### Which strain along [010] under uniaxial stress gives Li8SiGeO8 (Amm2) the band gap we want?

In this exercise, we look for the strain along [010] under uniaxial stress at which Li8SiGeO8 (Amm2) has a band gap of 8.021 eV, to within 0.003 eV. The calculations use GLLB-SC in GPAW. The atomic positions and cell shapes were relaxed with PBEsol first. Keep in mind that runs exist for -1.6, -0.8, 0, +0.8 and +1.6 % only.

The first run, at 0 %, gives 7.951 eV.

The value lies below the target, and one run alone does not show the direction. So we also calculate at −1.6 % and get 8.023 eV.

This is within the tolerance, so the search ends here.